At which share of Bi replaced by Sb would the lattice parameter a of GeSnBi4Se8 (single layer) come to 4.08 Å, within 0.01 Å? We answered this with PBEsol runs in VASP 6.6.1. Only the settings 0, 25, 50, 75 and 100 % were accessible to the calculations.

Starting at 25 %, we obtained 4.06 Å. Too low, with no direction known from one run: the next run was at 75 % and gave 4.01 Å.

A straight line through the last two runs reached the target at about 5 %. The nearest available setting was 0 %, which gave 4.08 Å. This met the target: at 0 %, the result was 4.08 Å, reached in three runs.